# Tuning the transverse strain of Ti2CN (P3m1) through the strain along [0001] under uniaxial stress

Which strain along [0001] under uniaxial stress puts the transverse strain of Ti2CN (P3m1) at 0.6 %, allowing 0.1 % either way? Runs with PET-OMat-S in UPET provide the answer. Runs were possible at a fixed set of values, namely -2.4, -1.2, +1.2 and +2.4 %.

The search begins at -1.2 %, which gives 0.3 %. A known effect guides the next step: a crystal that is stretched in one direction usually shrinks across it. The value so far is too low. So the search moves to -2.4 %. That run gives 0.6 %. This result is close enough to the target of 0.6 %. The search is over after two runs.